Calculations with PBEsol in Quantum ESPRESSO 7.5, done one candidate at a time, are used to find which of 16 films with (110) faces that contain sulfur has an electron affinity of 2.0 eV within 0.1 eV.

Below, the band gap of each candidate is given as found in earlier calculations.

```
candidate	crystal structure	film	band gap (eV)
BaS(110)	rock salt	20.2 Å	1.6
GeSnSeS(110)	Pmc2_1	5.8 Å	1.2
ZrSnS4(110)	–	8 Å, S at the surface	0.9
Li2S(110)	antifluorite	12.0 Å	3.5
Ti3Sn3Se2S10(110)	–	8 Å, Se at the surface	0.6
NaLaS2(110)	I4_1/amd	4.1 Å	2.9
HfSnS4(110)	Imma	5.1 Å	1.1
InAgS2(110)	I-42d	8.2 Å	1.2
LaSO(110)	Cmce	8.0 Å	1.9
Ba3Sr2S5(110)	–	11 Å, Sr at the surface	1.6
Zn3SO2(110)	Cmc2_1	10.2 Å	1.7
CuBS2(110)	I-42d	5.3 Å	1.1
Pb5Se4S(110)	I4/mmm	12.1 Å	0.8
Zr3Sn3Te2S10(110)	–	8 Å, Te at the surface	0.3
Zr3Sn3Se2S10(110)	–	8 Å, Se at the surface	0.7
CsRbPt3S4(110)	Fmm2	5.5 Å	0.3
```

For films with (110) faces that contain sulfur, earlier results show that the electron affinity is mostly smaller where the band gap is larger. This rule guides which candidate comes next.

The first candidate is InAgS2(110), with an electron affinity of 4.6 eV. Too high a value calls for a larger band gap. The candidate NaLaS2(110), with 2.9 eV, is calculated next and gives 2.1 eV. The search ends here, since this crystal meets the target of 2.0 eV.